Among 12 crystals that contain phosphorus, I looked for one with an effective hole mass of 0.331 mₑ, within 0.030 mₑ, calculating one at a time with PBE+D4 in CP2K.

For each candidate, the band gap is known from previous calculations:

| candidate | band gap (eV) |
|---|---|
| Al6Sb2As3P (Cm) | 1.2 |
| LuPO4 (P6_222) | 5.5 |
| Al3Ga2InAs2P4 (Cm) | 1.3 |
| NaSrIn3P4 (P-43m) | 0.3 |
| AlGa2As2P (Imm2) | 1.1 |
| InP (wurtzite) | 0.6 |
| Li3PSe4 (I-42m) | 1.7 |
| Al4Sb2AsP (Pm) | 0.7 |
| Al2PN (Pmc2_1) | 0.6 |
| BP (wurtzite) | 1.0 |
| AlP (wurtzite) | 2.1 |
| AlGa2In3P6 (P31m) | 1.0 |

The guide here was a trend from earlier results for crystals that contain phosphorus, in which a larger band gap mostly comes with a larger effective hole mass.

Starting with InP, I got an effective hole mass of 0.139 mₑ. That is too low, so the next candidate needed a larger band gap: Al4Sb2AsP, with 0.7 eV. It gave 0.326 mₑ. That matches the target of 0.331 mₑ, so the search among the crystals ended here after two runs.